## Finding the share of In replaced by Al that gives YSc2In2N5 (C2/m) a chosen transverse speed of sound

This section looks for the share of In replaced by Al at which the transverse speed of sound of YSc2In2N5 (C2/m) comes to 3.77 km/s (to within 0.05 km/s). The calculations use SevenNet-0 in SevenNet. Only the settings 25, 50, 75 and 100 % are available for calculation.

Starting at 100 %, we obtain 4.79 km/s.

With the first setting already at the limit of the range and its result too high, every remaining candidate lies on one side. Next in line is 75 %, with a result of 4.45 km/s.

A linear estimate from the last two runs puts the target at roughly 25 %. We therefore run at 25 %, the closest available setting, and obtain 3.74 km/s.

Since this is close enough to 3.77 km/s, the search ends at this point.